# Determination of the pressure that gives Ga4CdNiBi4 (C222) the required mean nearest-neighbour distance

At which pressure does Ga4CdNiBi4 (C222) attain a mean nearest-neighbour distance of 2.678 Å, within a tolerance of 0.002 Å? Calculations with PBEsol in GPAW are used to answer this. The set of admissible settings is restricted to 0, 1.5, 3 and 4.5 GPa.

At 4.5 GPa, the starting point, the calculation returns 2.665 Å. With the value too low, the relation that pressure usually brings the atoms closer together determines the side on which to continue. The run at 1.5 GPa returns 2.690 Å. A linear estimate based on the last two results places the target near 2.9 GPa. The run is made at the closest available setting, 3 GPa, and yields 2.677 Å. This value agrees with the target of 2.678 Å within the tolerance, so no further run is required.

The table below lists each of the runs described above in the sequence in which they were carried out.

| pressure (GPa) | mean nearest-neighbour distance (Å) |
|---|---|
| 4.5 | 2.665 |
| 1.5 | 2.690 |
| 3 | 2.677 |